The target is a density of states near the Fermi level of 1.087 states/eV per atom, within 0.030 states/eV per atom. The candidates are 11 films that contain cobalt. They are calculated one after the other with PBEsol in VASP. The mean nearest-neighbour distance of every candidate has been calculated before. These values appear in the table.

| candidate | crystal structure | film | mean nearest-neighbour distance (Å) |
|---|---|---|---|
| Mn2CoNiP2(100) | Pmn2_1 | 3.4 Å | 2.258 |
| CoW2(110) | – | 13 Å, Co at the surface | 2.520 |
| AlCo2Pt(110) | – | 8 Å, Pt at the surface | 2.454 |
| Fe2Co5Ni2Si(110) | P4/mmm | 3.5 Å | 2.288 |
| FeCo2Pt(110) | – | 8 Å, Pt at the surface | 2.413 |
| CoNi3Si4(001) | – | 11 Å, Co at the surface | 2.246 |
| CoNiPt(110) | I4mm | 7.4 Å | 2.407 |
| CoNiB(110) | Fmmm | 3.6 Å | 1.937 |
| Fe4Co(110) | I4/m | 4.4 Å | 2.382 |
| CoNiSi2(110) | P4/mmm | 9.8 Å | 2.340 |
| Co4Rh(010) | Immm | 7.0 Å | 2.393 |

We rely on a trend seen in films that contain cobalt. There, the density of states near the Fermi level is mostly higher when the mean nearest-neighbour distance is larger. The trend applies only to films that contain cobalt.

First comes Mn2CoNiP2(100). The calculated density of states near the Fermi level is 0.714 states/eV per atom.

This is too low. The next candidate should have a larger mean nearest-neighbour distance. AlCo2Pt(110), at 2.454 Å, gives 1.124 states/eV per atom.

A straight line through the last two results puts the target at a mean nearest-neighbour distance of about 2.436 Å. Of the remaining candidates, FeCo2Pt(110) comes nearest, at 2.413 Å. It gives 1.112 states/eV per atom.

Its result lies within the tolerance of the target value, 1.087 states/eV per atom. This crystal is the one sought.